The search runs over 8 films that contain aluminium. The target band gap is 2.2 eV, within 0.1 eV. One candidate at a time gets a PBE calculation in VASP.

First, the known values. Earlier calculations give each candidate's mean nearest-neighbour distance, as listed here.

```
candidate           crystal structure   film  mean nearest-neighbour distance (Å)
Al3Ga2As5(11-20)                  R3m  8.1 Å                                2.463
NaAlAsI(110)                     Fmmm  5.9 Å                                2.622
Al3Ni(11-20)                     R-3m  8.6 Å                                2.492
Sc2AlAs3(001)                    Immm  5.7 Å                                2.664
Al4Bi2SbP(11-20)                 P3m1  4.3 Å                                2.561
Al2BiAs(11-20)                    R3m  8.6 Å                                2.549
AlGa2In2As5(11-20)                R3m  4.2 Å                                2.489
Al4GaAsP4(010)                     Cm  3.9 Å                                2.317
```

Here is a rule of thumb for films that contain aluminium. When the mean nearest-neighbour distance is larger, the band gap is mostly smaller. Earlier results support this, and we use it to choose.

Take NaAlAsI(110) first. It gives 0.7 eV.

Too low. We move to Al3Ga2As5(11-20), whose mean nearest-neighbour distance is smaller at 2.463 Å. That gives 1.1 eV.

We fell short. So we pick Al4GaAsP4(010), which has a smaller mean nearest-neighbour distance of 2.317 Å. The result is 2.1 eV.

That result falls inside the tolerance. The search ends here with this crystal, after three runs.